# Finding the share of As replaced by Sb that sets the density of Ga5InAs3P3 (Pm)

At which share of As replaced by Sb does the density of Ga5InAs3P3 (Pm) reach 4.822 g/cm³, within 0.010 g/cm³? We answer this with PET-OMat-S calculations in UPET 0.3.1. The search is limited to 0, 33.3, 66.7 and 100 %. Runs at other settings are not possible.

First run: 33.3 %, giving 4.740 g/cm³. The value is too low, but the direction is not yet known. A second run at 100 % gives 4.885 g/cm³. A linear estimate from the last two runs points to about 71 %. We run the nearest setting, 66.7 %, and get 4.816 g/cm³. This is within the tolerance, so the search ends.